### Screening films that contain oxygen for a target electron affinity

The question was which of 11 films that contain oxygen had an electron affinity of 3.074 eV, within 0.100 eV. The electron affinity was calculated for one candidate at a time with vdW-DF-C09 in SIESTA 5.4.2. The geometries used here came from an earlier relaxation with PBEsol. Earlier calculations had given the band gap for each candidate, listed in the table below.

```
candidate,crystal structure,film,band gap (eV)
BaZnO2(10-10),P3_121,17.0 Å,2.0
LiTaO3(11-20),R3c,7.7 Å,3.0
LiIO3(10-10),P6_3,14.0 Å,3.4
ScAlO3(11-20),R3c,5.1 Å,3.7
Ta2O5(010),Pmmn,6.5 Å,1.8
Cu2O(111),Pn-3m,9.8 Å,0.6
Mg3ZnO4(11-20),R-3m,7.5 Å,1.4
ZrHfO4(110),I4_1/a,5.4 Å,2.8
AlInCu2O4(010),C2/m,7.6 Å,0.3
SrHfO3(100),I4/mcm,5.7 Å,3.9
SiGeO4(100),P-42_1m,6.5 Å,2.9
```

Earlier results for films that contain oxygen showed that those with a larger band gap mostly had a smaller electron affinity, and this guided the choice of candidates.

The first candidate was BaZnO2(10-10), whose electron affinity came out as 1.591 eV.

To raise the value, AlInCu2O4(010) was calculated next, its band gap being 0.3 eV and thus smaller. The result was 4.467 eV.

Taking a linear estimate through the two latest results, the target corresponded to a band gap of about 1.1 eV. Mg3ZnO4(11-20) came nearest with 1.4 eV and gave 3.005 eV.

This was the crystal sought, and the search ended after three runs.